## Choosing the biaxial strain in the (110) plane to tune the band gap of Hg2IBr (I4mm)

At which biaxial strain in the (110) plane does the band gap of Hg2IBr (I4mm) reach 1.48 eV, within 0.01 eV? Calculations with PBEsol in VASP answer this. Runs are available only at 0, +1, +2 and +3 %.

The first run, at 0 %, gives 1.38 eV. Since the first run was already at an end of the range and came out too low, all remaining settings lie on one side. +1 % is next and gives 1.42 eV. Continuing in the same direction to +3 % gives 1.48 eV, since the last step was not enough. This lies close enough to the target of 1.48 eV, and the search is complete after three runs.

The table lists every run above in order.

| strain (%) | band gap (eV) |
|---|---|
| 0 | 1.38 |
| 1 | 1.42 |
| 3 | 1.48 |